# Selection of a crystal by effective electron mass from crystals that contain cadmium

Which of 11 crystals that contain cadmium has an effective electron mass of 0.295 mₑ, within 0.009 mₑ? To answer this, PBEsol calculations in VASP were run for one candidate at a time.

The band gap of each candidate was known from earlier calculations and is listed below.

| candidate | structure | band gap (eV) |
|---|---|---|
| MgCdWGeO6 | R3 | 1.58 |
| Cd4CCl4 | I4/mmm | 0.56 |
| Na3LuCdSe4 | P-43m | 0.95 |
| Mg2ZnCdTe4 | Pm | 1.23 |
| Mg6Cd2Se3S5 | P3m1 | 1.34 |
| Zn2Cd2Te3Se | C2 | 0.76 |
| Zn2CdSe2S | I-4m2 | 1.02 |
| ZnCdTe2 | Cm | 0.85 |
| Zn3CdTe4 | P3m1 | 0.89 |
| GaInCdTe4 | I-4 | 0.91 |
| MnCdAg2Cl6 | R3 | 1.38 |

Earlier results for crystals that contain cadmium showed that those with a larger band gap mostly had a larger effective electron mass. This trend guided the choice of candidates.

The search began with Zn3CdTe4, which gave 0.078 mₑ.

Below target, so the search moved to a larger band gap: Zn2CdSe2S (1.02 eV) gave 0.097 mₑ.

Since the value fell short of the target, Mg6Cd2Se3S5 was chosen for its larger band gap of 1.34 eV. Its result was 0.207 mₑ.

The result lay below the target. The next candidate, MnCdAg2Cl6, had a larger band gap (1.38 eV) and gave 0.292 mₑ.

This was the crystal sought, and the search for 0.295 mₑ ended after four runs.